### Which of the crystals of four elements has the wanted minimum optical phonon frequency

Among 8 crystals of four elements, I looked for one with a minimum optical phonon frequency of 58 cm⁻¹ to within 2 cm⁻¹, running PBEsol+D3 in SIESTA on one candidate after the other.

The following list gives the mean atomic mass of each candidate, known in advance.

```
candidate   structure  mean atomic mass (u)
AlTlAsP           R3m                    84
AlInAsP           R3m                    62
CdHgTeS           R3m                   118
AlGa3Sb2P2       Amm2                    68
MgGaInSe4         R3m                    75
Li2CdSnS4       I-42m                    47
ZnCd3SeS3         R3m                    72
Ga2In2Se3S       P3m1                    80
```

In earlier results for crystals of four elements, the mean atomic mass and the minimum optical phonon frequency mostly move in opposite directions. A higher mean atomic mass therefore points to a lower minimum optical phonon frequency, and that guides the choice.

For AlGa3Sb2P2, the first candidate, the result is 41 cm⁻¹. The last result lies below the target. Going to a lower mean atomic mass, the choice is Li2CdSnS4 with 47 u, giving 69 cm⁻¹. A linear estimate from the last two points places the target near a mean atomic mass of 55 u. The nearest candidate left is AlInAsP (62 u), which gives 57 cm⁻¹. That matches the target within the tolerance, so the search stops with this crystal.